Among 8 crystals of space group P-3m1, we look for one with a density of states near the Fermi level of 0.19 states/eV per atom, within 0.01 states/eV per atom. The density of states near the Fermi level is calculated with r2SCAN+rVV10 using VASP, for one candidate after another. Before these calculations, the structures had been relaxed with another method, PBE.

Each candidate's mean atomic mass is known in advance. The values are as follows.

```
candidate,mean atomic mass (u)
Hf2CrN3,75.2
NiAgSn2,101.0
CrAuSe2,101.7
NiAuSn2,123.3
Si2C,22.7
ZrHf2CN2,81.4
NiCuSn2,89.9
AuSn2Sb,139.0
```

In earlier results for crystals of space group P-3m1, the mean atomic mass and the density of states near the Fermi level have mostly risen together, so that a higher mean atomic mass usually means a higher density of states near the Fermi level. We follow this pattern when choosing the next candidate.

For the first candidate, NiAuSn2, the density of states near the Fermi level is 0.44 states/eV per atom. This is above the target. A lower mean atomic mass should help. Si2C has a mean atomic mass of 22.7 u, and its result is 0.19 states/eV per atom. This matches the target within the tolerance, so this crystal is the one we were looking for.